## Which of the crystals of space group Pa-3 has the volume per atom we want

Let's search 11 crystals of space group Pa-3 for one whose volume per atom comes to 23.960 Å³, within 0.600 Å³, calculating one candidate at a time with PBEsol in the unnamed code.

Each candidate comes with a known mean atomic mass:

\begin{tabular}{lr}
\hline
candidate & mean atomic mass (u) \\
\hline
NiSe2 & 72.2 \\
MnSe2 & 71.0 \\
GeSe2 & 76.9 \\
MgH2 & 8.8 \\
SiO2 & 20.0 \\
TlHO2 & 59.3 \\
MgO2 & 18.8 \\
ZnO2 & 32.5 \\
MoP2 & 52.6 \\
InSb & 118.3 \\
PtP2 & 85.7 \\
\hline
\end{tabular}

Going by earlier results for crystals of space group Pa-3, those whose mean atomic mass is higher mostly have a volume per atom that is larger. That steers the next pick. Starting with MgO2, we get a volume per atom of 9.453 Å³. The result lies below the target. The next candidate therefore has a higher mean atomic mass, namely GeSe2 at 76.9 u, and gives 24.186 Å³. So this is the crystal we were looking for.